## Finding the share of Se replaced by Te that gives GaIn5Se6 (single layer) the ionisation energy I want

The aim is to locate the share of Se replaced by Te for which the ionisation energy of GaIn5Se6 (single layer) comes to 5.387 eV within 0.010 eV, using PBE in GPAW. Before these calculations, all structures had been relaxed with PBEsol. The calculations can only be done at 33.3, 66.7, 83.3 and 100 %, not at values in between.

The search begins at 83.3 %, which gives 5.465 eV. The result lies above the target, and a second run at 100 % is needed to see which way the value moves. It comes out at 5.387 eV. The result is within the tolerance, which ends the search after two runs.